For 16 films with (100) faces, the question is which one has an ionisation energy of 8.632 eV, give or take 0.100 eV. The ionisation energy of each candidate is calculated in turn with HSE06 in VASP 6.6.1. These calculations start from structures that had already been relaxed with PBE. Listed below is the band gap of the candidates, as found in earlier calculations.

<table>
<tr><th>candidate</th><th>crystal structure</th><th>film</th><th>band gap (eV)</th></tr>
<tr><td>Al5AsP4(100)</td><td>I-4</td><td>17.6 Å</td><td>1.1</td></tr>
<tr><td>Ga3Sb2As(100)</td><td>Imm2</td><td>4.3 Å</td><td>1.8</td></tr>
<tr><td>Pb5Te2Se3(100)</td><td>C2/m</td><td>12.9 Å</td><td>1.1</td></tr>
<tr><td>Pb6SeS5(100)</td><td>C2/m</td><td>12.8 Å</td><td>1.7</td></tr>
<tr><td>ZrHfO4(100)</td><td>Cmmm</td><td>10.3 Å</td><td>4.2</td></tr>
<tr><td>LiP5(100)</td><td>Pna2_1</td><td>5.3 Å</td><td>1.3</td></tr>
<tr><td>In3SbAsP(100)</td><td>Imm2</td><td>11.1 Å</td><td>1.0</td></tr>
<tr><td>SnPb4Te4Se(100)</td><td>Imm2</td><td>9.1 Å</td><td>1.2</td></tr>
<tr><td>GeSnO4(100)</td><td>Pmn2_1</td><td>9.3 Å</td><td>1.9</td></tr>
<tr><td>InCuSe2(100)</td><td>Pmn2_1</td><td>6.2 Å</td><td>1.4</td></tr>
<tr><td>Zr2Ti2SeO7(100)</td><td>–</td><td>8 Å, Se at the surface</td><td>3.8</td></tr>
<tr><td>Si3Ge2Sn(100)</td><td>Imm2</td><td>8.1 Å, H-capped</td><td>1.6</td></tr>
<tr><td>Si2GeN4(100)</td><td>P2_1/m</td><td>13.5 Å</td><td>2.1</td></tr>
<tr><td>HfTiO4(100)</td><td>P-42_1m</td><td>9.5 Å</td><td>4.6</td></tr>
<tr><td>Zn4CdTe5(100)</td><td>I-4m2</td><td>8.9 Å</td><td>2.4</td></tr>
<tr><td>AlGaInAs3(100)</td><td>Imm2</td><td>6.2 Å</td><td>0.9</td></tr>
</table>

Guided by earlier results for films with (100) faces, the search assumes that a larger band gap mostly means a higher ionisation energy.

The search begins with Pb6SeS5(100), which gives 4.931 eV.

Too low. The search turns to HfTiO4(100), whose band gap of 4.6 eV is larger, and finds 8.620 eV.

This is the crystal that was looked for, so the search ends here.